Take BaSrTi2O6 (P4/mmm). Which biaxial strain in the (110) plane gives it a density of 5.200 g/cm³, to within 0.010 g/cm³? We'll find out by running PET-OMat-S in UPET 0.3.1. The choices are 0, +1.2, +2.4 and +3.6 %. Those are the only settings we can run.

First run: +2.4 %. Result: 5.285 g/cm³.

Right now we are too high. Here is the physics: stretching a crystal usually lowers its density. That points to +3.6 %. The result is 5.200 g/cm³.

That is inside the tolerance. We end the search after two runs.